At which pressure does the density of ZrHf2O6 (P-3m1) reach 9.61 g/cm³, within 0.02 g/cm³? This section answers the question with PBEsol calculations in VASP. Calculations are available only at 0, 2.5, 5 and 10 GPa.

At 2.5 GPa, the starting point, the value is 9.52 g/cm³.

It is known that pressure raises the density. Given a result that is too low, the search continued with 10 GPa, which gave 9.77 g/cm³.

A straight line through the last two runs reaches the target at about 5.2 GPa. The nearest available setting is 5 GPa, which gives 9.61 g/cm³.

This satisfies the tolerance around the target 9.61 g/cm³, and the search concludes after three runs.